## Screening crystals that contain aluminium for a target formation energy

Calculations with BLYP+D3(BJ) in SIESTA are made one candidate at a time to find which of 10 crystals that contain aluminium has a formation energy of −0.586 eV/atom, within 0.009 eV/atom.

Values of volume per atom for all candidates are available from previous calculations:

| candidate | structure | volume per atom (Å³) |
|---|---|---|
| AlInSbAs | Pmm2 | 28.7 |
| Al2In2BiSbAs2 | Pmm2 | 29.5 |
| AlGa3TlSb5 | R3m | 30.9 |
| AlIn3SbP3 | Aem2 | 26.7 |
| AlIn3AsP3 | Aem2 | 25.2 |
| AlGa3TlN5 | R3m | 12.7 |
| Al2In6SbAsP6 | Cm | 26.0 |
| AlGa3TlP5 | R3m | 21.9 |
| AlGa3TlAs5 | R3m | 24.7 |
| AlInBiAs | Pmm2 | 30.2 |

Earlier results for crystals that contain aluminium show that a larger volume per atom mostly comes with a higher formation energy. This trend guides the choice of candidates.

First, AlInBiAs is calculated. Its formation energy is −0.140 eV/atom. This is above the target, so the next candidate has a smaller volume per atom: AlGa3TlN5, with a volume per atom of 12.7 Å³. It gives −0.589 eV/atom. The search ends here, since this crystal meets the target within the tolerance.